## Reaching a chosen mean nearest-neighbour distance in TiNbC2 (R-3m) by adjusting shear strain between [1-100] and [11-20]

At which shear strain between [1-100] and [11-20] does the mean nearest-neighbour distance of TiNbC2 (R-3m) reach 2.142 Å, within 0.002 Å? To answer this, calculations with PET-OMAD-S in UPET are run at several settings. The settings available for the runs are limited to 0, +1.8, +3.6 and +5.4 %.

The first run, at 0 %, gives 2.176 Å. The first run already used a setting at one end of the available range, and its value came out too high. Only settings on one side of it are therefore left to try, so the search moves on to +3.6 %, which gives 2.152 Å. If the last two results are joined by a straight line, the target falls at about +5.1 %. The closest setting on offer is +5.4 %, which gives 2.141 Å. This lies within the tolerance of the target, so the search ends here.